Tuning the band gap of Al4C3 (R-3m) by biaxial strain in the (11-20) plane

We search for the biaxial strain in the (11-20) plane that brings the band gap of Al4C3 (R-3m) to 1.157 eV, with a tolerance of 0.020 eV. Each run uses PBE in CP2K. The choice of settings is limited to 0, +1.5, +3 and +4.5 %.

A first run at 0 % returns 1.415 eV. The first result, taken at an end of the range, was too high. This leaves only one direction open. Running with +3 % gives 1.160 eV. This meets the target of 1.157 eV within the tolerance, and the search stops.